Finding a match for a specified minimum direct gap among crystals that contain zirconium

We searched among 8 crystals that contain zirconium for one with a minimum direct gap of 0.655 eV, within 0.070 eV, calculating the minimum direct gap with optB88-vdW in CP2K for one candidate at a time.

Earlier calculations provide the mean nearest-neighbour distance for each candidate, and these values are collected in the following table.

```
candidate                  mean nearest-neighbour distance (Å)
Zr2BrN2Cl (Pmm2)                                        2.3297
ZrHfS4 (P2/m)                                           2.5551
Mg4ZrN4 (P-43m)                                         2.1332
PbZrO3 (cubic perovskite)                               2.2668
ZrHfSn2O8 (Pmmm)                                        2.0914
ZrTiGe2O6 (R3m)                                         1.9632
ZrHfSe2S2 (Cm)                                          2.5987
BaZrHfPbO6 (Pmmm)                                       2.2606
```

Since earlier results for crystals that contain zirconium show that a smaller minimum direct gap is mostly found where the mean nearest-neighbour distance is larger, the search was directed accordingly. The initial calculation, for Zr2BrN2Cl, gives 1.834 eV. As the value lies above the target, the search continued with ZrHfSe2S2, which has a larger mean nearest-neighbour distance of 2.5987 Å and gives 0.643 eV. Its value matches the target of 0.655 eV within the tolerance, so this is the crystal that was sought.